### Which of the crystals of the Cu3Au type has the wanted maximum zone-centre phonon frequency without LO shift?

Which crystal has a maximum zone-centre phonon frequency without LO shift of 162.3 cm⁻¹, within 3.0 cm⁻¹? There are 10 crystals of the Cu3Au type to choose from. We calculate the maximum zone-centre phonon frequency without LO shift for one at a time, with MACE-MPA-0 in MACE.

Each candidate's volume per atom is known from earlier calculations and is shown in the table.

```
candidate  volume per atom (Å³)
GaIr3                     14.62
MgPd3                     15.88
HgSb3                     26.89
AlIr3                     14.45
AuPt3                     16.12
Ti3Au                     16.82
MnCu3                     12.70
InIr3                     15.79
NbPt3                     15.98
VPd3                      14.96
```

Earlier results for crystals of the Cu3Au type show that those with a larger volume per atom mostly have a lower maximum zone-centre phonon frequency without LO shift. We use this to choose the next candidate.

We start with MnCu3. The result is 224.6 cm⁻¹. Too high. We move to a larger volume per atom and choose Ti3Au (16.82 Å³). This gives 161.3 cm⁻¹. This crystal meets the target of 162.3 cm⁻¹. We stop after two runs.